One at a time, candidates from 14 crystals that contain sulfur are calculated with PBEsol in VASP until one shows a Debye temperature of 371 K, within 9 K.

The mean nearest-neighbour distance of every candidate is known from previous calculations and is collected in the following table.

```
candidate       structure  mean nearest-neighbour distance (Å)
Zn2AlAgS4           I-42m                               2.3064
Mg3HgSe2S2           Cmm2                               2.4966
Mg2ZnCdSe2S2         Cmm2                               2.4264
Cd3HgTe2SeS            Cm                               2.6321
YAgSO                Pmm2                               2.2872
Ba3SeS2             P-3m1                               3.1894
ZnIn2S4               I-4                               2.3751
Ba2SrSO6            Fm-3m                               2.0025
NaBiS2               R-3m                               2.8409
FeSeS                P2/m                               2.2553
ZnS           zinc blende                               2.3204
Y4SeS3              Pm-3m                               2.7599
HfSO                P2_13                               2.2243
CdPbS2               R-3m                               2.7795
```

Previous results for crystals that contain sulfur show mean nearest-neighbour distance and Debye temperature mostly moving in opposite directions, those with a larger mean nearest-neighbour distance having a lower Debye temperature. This guides the selection.

First, NaBiS2 is calculated. Its Debye temperature comes out as 259 K. The value falls short of the target, so the search moves to a smaller mean nearest-neighbour distance, taking Mg3HgSe2S2 (2.4966 Å). Its result is 225 K. The rule of thumb fails for Mg3HgSe2S2, whose result lies further from the target. Other things besides the mean nearest-neighbour distance matter, and the search continues. To raise the value, a crystal with a smaller mean nearest-neighbour distance is needed. Ba2SrSO6, with 2.0025 Å, gives 455 K. A straight line through the last two results suggests a mean nearest-neighbour distance near 2.1830 Å. HfSO, at 2.2243 Å, is the nearest remaining candidate and yields 367 K. The value matches 371 K within the tolerance, so this is the crystal sought.